This section looks for the biaxial strain in the (010) plane that gives Na2CO3 (C2/m) a mean nearest-neighbour distance of 1.6793 Å, allowing a tolerance of 0.0004 Å. The calculations were carried out with PBEsol in GPAW 26.7.0. For this part of the report, the only settings that could be modelled were -1, 0, +1 and +2 %.

The first run, at 0 %, gives 1.6718 Å.

It is known that stretching a crystal usually moves its atoms apart. As the result up to this point was too low, this pointed towards +1 %, which gave 1.6785 Å.

The value moved towards the target without reaching it, so +2 % was tried next and gives 1.6796 Å.

Since this is within the tolerance, the search stopped at this point, having taken three runs.